### Biaxial strain in the (0001) plane required for a specified band gap in ScInO3 (R3c)

For ScInO3 (R3c), the biaxial strain in the (0001) plane is varied until the band gap equals 2.879 eV within 0.007 eV. Each run is a PBE calculation in FLEUR. Only the settings -4.5, -3, -1.5 and 0 % can be run.

The search starts at 0 %, which gives 2.722 eV.

Result of the first run, made at an extreme setting: too low. This leaves settings on one side only. -1.5 % is run next and gives 2.806 eV.

From a straight line through the two latest results, the target falls at roughly -2.8 %. The closest available setting is -3 %. It yields 2.866 eV.

The last step went in the right direction but not far enough. The next run is at -4.5 %, further on. It gives 2.901 eV.

The results for the adjacent settings -4.5 % and -3 % enclose 2.879 eV, yet each lies outside the tolerance. The closest result belongs to -3 % and amounts to 2.866 eV. Joining the two results by a straight line gives an estimate of about -3.6 % for the target.